# Searching crystals that contain selenium for a wanted elastic constant C44

This search goes through 9 crystals that contain selenium to find an elastic constant C44 of 22 GPa, within 1 GPa. We calculate the elastic constant C44 with PBEsol in VASP for one crystal at a time. The following table collects the volume per atom of the candidates, as earlier calculations give it.

| candidate | volume per atom (Å³) |
|---|---|
| CdPb2SeS2 (P-3m1) | 24.4 |
| KGaSe2 (I-42d) | 28.4 |
| Cu2HgSiSe4 (I-42m) | 22.1 |
| Zn2Be2SeS3 (P3m1) | 17.4 |
| Li3NbTe3Se (R3m) | 33.0 |
| Mg2SeS (R3m) | 24.3 |
| Sc2AlGaSe6 (R3) | 22.3 |
| ZnCu2GeSe4 (I-42m) | 21.5 |
| Mg3Hg2Se5 (I-4m2) | 27.3 |

To choose among the candidates, the search uses what earlier results show for crystals that contain selenium, namely that a larger volume per atom mostly comes with a lower elastic constant C44.

The first candidate, Sc2AlGaSe6, gives 28 GPa.

This is too high, so the next candidate has a larger volume per atom: CdPb2SeS2, with 24.4 Å³. It gives 33 GPa.

The value for CdPb2SeS2 moves the wrong way. Clearly the volume per atom is not all that counts. A larger volume per atom should bring the value down, so we try KGaSe2 (28.4 Å³) and find 13 GPa.

The last two points, on a straight line, place the target near a volume per atom of 26.6 Å³. We choose Mg3Hg2Se5, whose volume per atom of 27.3 Å³ comes closest, and obtain 22 GPa.

This value meets the target of 22 GPa, so the search has found its crystal.